Picking a candidate from crystals that contain yttrium with a given longitudinal speed of sound

The question is which of 13 crystals that contain yttrium has a longitudinal speed of sound of 7.1 km/s, within 0.1 km/s. The longitudinal speed of sound is calculated with MACE-MPA-0 in MACE, one candidate at a time. Earlier calculations give the following volumes per atom for the candidates:

```json
[
  {"candidate": "Y2Ga5In (I4/mmm)", "volume per atom (Å³)": 20.64},
  {"candidate": "LaYTi2O6 (P-3m1)", "volume per atom (Å³)": 13.55},
  {"candidate": "YPdSn (half-Heusler)", "volume per atom (Å³)": 25.02},
  {"candidate": "LaYRu4Sb4 (C2/m)", "volume per atom (Å³)": 21.39},
  {"candidate": "RbYHf2O6 (P4/mmm)", "volume per atom (Å³)": 13.86},
  {"candidate": "YAl2GaN4 (Pm)", "volume per atom (Å³)": 12.68},
  {"candidate": "Y2Al5In (I4/mmm)", "volume per atom (Å³)": 20.35},
  {"candidate": "YScInN3 (Pm)", "volume per atom (Å³)": 13.10},
  {"candidate": "Y2O3 (P-3m1)", "volume per atom (Å³)": 13.86},
  {"candidate": "YScBi2O6 (R3)", "volume per atom (Å³)": 15.22},
  {"candidate": "YAl4Ga3N8 (Cm)", "volume per atom (Å³)": 11.91},
  {"candidate": "Y2Pt2SbAs (R3m)", "volume per atom (Å³)": 22.99},
  {"candidate": "Y3Sc2In3O12 (R3)", "volume per atom (Å³)": 13.53}
]
```

A rule of thumb from earlier work on crystals that contain yttrium: where the volume per atom is larger, the longitudinal speed of sound is mostly lower. This guides the choice here.

First up is Y2Pt2SbAs, with a longitudinal speed of sound of 4.0 km/s. We are below the target, so I chose YAl2GaN4, which has a smaller volume per atom (12.68 Å³). The calculation gives 7.1 km/s. So this crystal is the one, found after two runs.